## Searching films that contain silicon for a target work function

The question is which of 10 films that contain silicon has a work function of 3.4 eV. A tolerance of 0.1 eV is allowed. Each candidate is calculated one at a time with PBEsol in the unnamed code.

Each candidate's mean nearest-neighbour distance was calculated before. The values are listed here.

| candidate | crystal structure | film | mean nearest-neighbour distance (Å) |
|---|---|---|---|
| CoNiSi2(010) | – | 12 Å, Co at the surface | 2.2334 |
| SrSi2(001) | P4_332 | 6.5 Å | 2.6070 |
| TiTa2Si2(100) | P4/mbm | 6.6 Å | 2.5113 |
| Ta7Si2C5(11-20) | – | 11 Å, Si at the surface | 2.2687 |
| W3Si5Ge(010) | Fmm2 | 6.8 Å | 2.5223 |
| ZrTiSi2Ge2(100) | C2 | 10.9 Å | 2.5783 |
| HfTiSiGe(010) | Pm | 9.2 Å | 2.5358 |
| HfPtSi(110) | Pnma | 8.3 Å | 2.4850 |
| Mn5Al3Co10Si2(110) | – | 10 Å, Si at the surface | 2.3821 |
| PtIrSiGe(010) | Pmc2_1 | 6.1 Å | 2.3611 |

Earlier results for films that contain silicon show a pattern. Those with a larger mean nearest-neighbour distance mostly have a smaller work function. This guides the choice.

First candidate: Ta7Si2C5(11-20), with a work function of 4.9 eV.

The result lies above the target. So we move to a larger mean nearest-neighbour distance. SrSi2(001), with 2.6070 Å, gives 3.4 eV.

This matches the target of 3.4 eV. The crystal sought is found after two runs.